Using PBE in the unnamed plane-wave code, I looked for the strain along [100] under uniaxial stress that brings the transverse strain of Ta3S4 (C2/m) to -0.297 %, to within 0.060 %. Keep in mind that we can run it at -2, -1, +1 and +2 %, and at no other setting.

The first setting tried was +2 %, and it gave -0.555 %.

The value so far is too low. Since a crystal that is stretched in one direction usually shrinks across it, the next setting belongs on the side that corrects this, so I tried -1 %, which gives 0.292 %.

The linear estimate from the two latest runs is about +1.1 %. At +1 %, the nearest setting available, the result was -0.288 %.

This result is close enough to -0.297 %, so no further runs are needed. The search took three runs in total.

Here are all the runs described above, in the order I made them.

```
strain (%)  transverse strain (%)
2                          -0.555
-1                          0.292
1                          -0.288
```